### Determination of the biaxial strain in the (001) plane at which Hf2V2Si3Ge (Pm) attains a specified density

The biaxial strain in the (001) plane at which the density of Hf2V2Si3Ge (Pm) reaches 8.313 g/cm³, within 0.010 g/cm³, is sought. It is determined by calculations with r2SCAN in VASP 6.6.1. The available settings are restricted to 0, +0.8, +1.6 and +2.4 %.

A first calculation is made at +1.6 %, with the result 8.183 g/cm³. The current value being too low, the next setting is taken on the side indicated by the fact that stretching a crystal usually lowers its density. At 0 %, 8.312 g/cm³ is found. Agreement with the target within the tolerance is reached, and the search is closed, two runs having been made.